This search runs through 9 films that contain indium, one calculation at a time, until one has an electron affinity of 3.864 eV, within 0.040 eV. All calculations use PBEsol+D3(BJ) in SIESTA. The crystal structures used here had been relaxed beforehand with a different method, r2SCAN. Earlier calculations already provide the band gap of each candidate, as listed below.

\begin{tabular}{lrrr}
\hline
candidate & crystal structure & film & band gap (eV) \\
\hline
InCdSbS(11-20) & R3m & 8.8 Å & 1.3 \\
Ga2InSb3(100) & I-4m2 & 4.4 Å & 0.8 \\
In5Sb2AsP2(11-20) & R3m & 8.7 Å & 1.0 \\
AlIn2Sb3(100) & I-4m2 & 6.8 Å & 0.2 \\
GaInS3(11-20) & R3c & 12.7 Å & 1.4 \\
Al2GaInSb2P2(010) & Cm & 10.4 Å & 0.8 \\
In5Sb2P3(100) & Imm2 & 4.3 Å & 1.6 \\
AlIn2P2N(11-20) & P3m1 & 3.8 Å & 1.9 \\
Al2InSb3(100) & Imm2 & 4.4 Å & 1.5 \\
\hline
\end{tabular}

Previous results for films that contain indium point to a pattern. Those with a larger band gap tend to have a smaller electron affinity, and this pattern steers the search. For AlIn2P2N(11-20), tried first, the electron affinity is 3.561 eV. To bring the value up toward the target, we take In5Sb2P3(100), with a smaller band gap of 1.6 eV. Its result is 3.494 eV. With In5Sb2P3(100), the value went the wrong way despite the rule of thumb. Clearly the band gap is not the only factor, and the search continues. To bring the value up toward the target, we take InCdSbS(11-20), with a smaller band gap of 1.3 eV. Its result is 3.759 eV. Too low, so we move to a smaller band gap. The choice is In5Sb2AsP2(11-20), whose band gap is 1.0 eV, and its result is 3.840 eV. The target of 3.864 eV has now been reached closely enough, and this crystal ends the search after four runs.